**Crystals that contain titanium: selection by mean nearest-neighbour distance**

Task: find which of 12 crystals that contain titanium has a mean nearest-neighbour distance of 2.18 Å, within 0.03 Å. The mean nearest-neighbour distance is calculated for one candidate at a time with LDA in GPAW 26.7.0.

The mean atomic mass is already known for all candidates and is listed as follows.

| candidate | structure | mean atomic mass (u) |
|---|---|---|
| ZrHfTi2O8 | C222 | 41.1 |
| HfTi3Si8 | C222 | 45.6 |
| TiTaN | P4/nmm | 80.9 |
| TiIrSb | half-Heusler | 120.6 |
| TiPbO4 | Cmmm | 53.2 |
| TiPI | P3m1 | 68.6 |
| TiAlIrW | F-43m | 112.7 |
| TiTaSi4 | P2_1/m | 56.9 |
| TiSi2O6 | C222 | 22.2 |
| SrCaTi2O6 | P4/mmm | 31.9 |
| HfTiN2 | P4/mmm | 63.6 |
| Hf3TiN4 | P4/mmm | 79.9 |

Among crystals that contain titanium, a higher mean atomic mass has mostly gone with a larger mean nearest-neighbour distance in earlier results, and the search uses this to choose the next candidate.

Run 1: TiPI, 2.53 Å. The value exceeds the target. Next is ZrHfTi2O8, which has a lower mean atomic mass (41.1 u). Result: 1.96 Å. Fitting a straight line to the last two results gives a mean atomic mass near 51.7 u. TiPbO4, with 53.2 u, is closest among those left and returns 1.98 Å. Below target. The next candidate, HfTiN2, has a higher mean atomic mass of 63.6 u and returns 2.17 Å. The search ends here with this crystal. Total: four runs.